Sr2TiO4 (I4/mmm) and pressure: a step-by-step search for a wanted lattice parameter a

The task is to find the pressure at which Sr2TiO4 (I4/mmm) has a lattice parameter a of 3.904 Å, give or take 0.004 Å. We use CHGNet 0.3.0 in the chgnet package and try one setting after another. Only 0, 2, 4, 6 and 8 GPa are available as settings for the runs, and any answer must be chosen from among them.

To get started, we calculate at 4 GPa and obtain 3.885 Å. Because the current value is too low, we need to push it the other way. Here a basic physical fact helps: pressure usually shortens the lattice parameters. Following it, we choose 0 GPa and obtain 3.928 Å. From a linear estimate based on the latest two runs, the target should be reached at about 2.2 GPa. We choose 2 GPa as the nearest setting and obtain 3.904 Å. This is close enough to 3.904 Å to count as a match, so no further runs are needed. In total we made three runs.